Which of 11 crystals that contain lanthanum has a minimum direct gap of 1.584 eV, within 0.100 eV? We calculate the minimum direct gap for one candidate at a time, using PBEsol in GPAW 26.7.0. Earlier calculations give the formation energy for each candidate. They are listed in the table below.

| candidate | formation energy (eV/atom) |
|---|---|
| LaCuO2 (R-3m) | -2.294 |
| NaLaMg4Sb4 (P2/m) | -0.622 |
| La2AlBiO6 (I4/m) | -2.664 |
| KLaZr2O6 (I-42m) | -3.268 |
| LaLuAl2O6 (P-3m1) | -3.161 |
| LaV2InO8 (I-4m2) | -2.457 |
| LaTaO4 (Cmmm) | -3.024 |
| LaZnAgAs2 (P3m1) | -0.672 |
| NaLaS2 (R-3m) | -1.870 |
| NaLaHf2O6 (Amm2) | -3.254 |
| LaAgF4 (R-3m) | -2.962 |

For crystals that contain lanthanum, earlier results show that the formation energy and the minimum direct gap mostly move in opposite ways. So a higher formation energy points to a smaller minimum direct gap. I chose candidates with this in mind.

1. For LaLuAl2O6, the first candidate, we get 3.603 eV.
2. This is too high. So we pick a crystal with a higher formation energy: NaLaS2, with -1.870 eV/atom. It gives 2.857 eV.
3. The result is above the target. The next candidate should have a higher formation energy. We choose LaZnAgAs2, at -0.672 eV/atom. It gives 0.248 eV.

After three runs, the search did not find the wanted crystal. Its formation energy should lie between -1.870 eV/atom and -0.672 eV/atom, given the search rule and the results so far. We have no untried candidate with a formation energy in that range. Of the crystals we tried, NaLaS2 came closest, with 2.857 eV.